The aim was to find which of 12 crystals of three elements had a mean nearest-neighbour distance of 2.596 Å, within 0.030 Å. The mean nearest-neighbour distance was calculated for one candidate at a time with PET-MAD-S 1.6 in UPET. Each candidate's mean atomic mass was available in advance and is tabulated here.

\begin{tabular}{lrr}
\hline
candidate & structure & mean atomic mass (u) \\
\hline
AlGaO3 & R-3c & 29 \\
CaZrTe3 & Pnma & 103 \\
Ca3H2I4 & I4/mmm & 70 \\
GeSn2C & Pmn2\_1 & 81 \\
TaNbSi2 & Cmmm & 83 \\
ScNbO4 & P-4m2 & 34 \\
HfWO4 & Pmmm & 71 \\
Ge7Se5S2 & Immm & 69 \\
MgAl2S4 & spinel & 30 \\
Al4AsP3 & R3m & 34 \\
Zr2SnN4 & Imma & 51 \\
TaSiGe & Fdd2 & 94 \\
\hline
\end{tabular}

The search drew on earlier results for crystals of three elements, in which a higher mean atomic mass mostly coincided with a larger mean nearest-neighbour distance.

The first calculation, for AlGaO3, returned 1.836 Å.

Since the value fell short of the target, TaNbSi2 was chosen for its higher mean atomic mass of 83 u. Its result was 2.577 Å.

It matched 2.596 Å within the tolerance, which identified it as the crystal looked for. The search took two runs.